## Search among crystals of space group Pm for a target maximum zone-centre phonon frequency without LO shift

The question is which of 11 crystals of space group Pm has a maximum zone-centre phonon frequency without LO shift of 986.72 cm⁻¹, within 30.00 cm⁻¹. The maximum zone-centre phonon frequency without LO shift is calculated with PET-OMAD-S in UPET, one candidate at a time.

The table lists the known mean atomic mass of each candidate.

| candidate | mean atomic mass (u) |
|---|---|
| Ga2InBAs4 | 70.6 |
| Pt4Si3Ge | 117.2 |
| ZnIn2SnN4 | 58.7 |
| WSiC2 | 59.0 |
| HfGe5N8 | 46.7 |
| PdPt3Si2Ge2 | 111.6 |
| WSiO5 | 41.7 |
| Cd3Pd3P2 | 89.8 |
| Sn6Te2Se3S | 103.0 |
| Ge6Te2Se3S | 80.0 |
| Nb5Pt3Si8 | 79.7 |

For crystals of space group Pm, earlier results link the mean atomic mass to the maximum zone-centre phonon frequency without LO shift. A higher mean atomic mass mostly means a lower maximum zone-centre phonon frequency without LO shift. Candidates are chosen accordingly.

1. Ge6Te2Se3S is calculated first. It gives 220.64 cm⁻¹.
2. The last result is too low. A crystal with a lower mean atomic mass is next. This is WSiO5, with a mean atomic mass of 41.7 u. It gives 999.55 cm⁻¹.

This crystal matches the target of 986.72 cm⁻¹. The search is complete after two runs.